Identification of a crystal with a given formation energy among crystals that contain calcium

One of 10 crystals that contain calcium is to be identified whose formation energy comes to -2.506 eV/atom, within 0.100 eV/atom. The candidates are calculated in turn with PBE in Quantum ESPRESSO 7.5.

For each candidate, the table below gives the volume per atom obtained in previous calculations.

| candidate | volume per atom (Å³) |
|---|---|
| Ca2TiSnO6 (R3m) | 12.747 |
| Ca2TiSnO6 (P4/mmm) | 12.537 |
| SrCaTiSnO6 (I-4) | 12.562 |
| Ca2N (R-3m) | 24.061 |
| Ca3HfAs2C (P-6m2) | 24.319 |
| CaMgTeSe (R3m) | 26.471 |
| K2Ba3Sr2Ca (R3m) | 60.322 |
| Ba3Ca (P6_3/mmc) | 57.897 |
| CaTi2PbO6 (P4mm) | 13.354 |
| CaLaScO4 (I4mm) | 14.308 |

For crystals that contain calcium, previous calculations indicate that the formation energy is mostly higher where the volume per atom is larger. The candidates are selected on this basis.

For Ca3HfAs2C, the first candidate, the calculation gives -0.497 eV/atom.

The result exceeds the target. The next candidate is therefore Ca2TiSnO6 (P4/mmm), whose volume per atom is smaller at 12.537 Å³. Its result is -2.532 eV/atom.

At -2.532 eV/atom, the value for Ca2TiSnO6 (P4/mmm) lies within the tolerance, which concludes the search after two runs.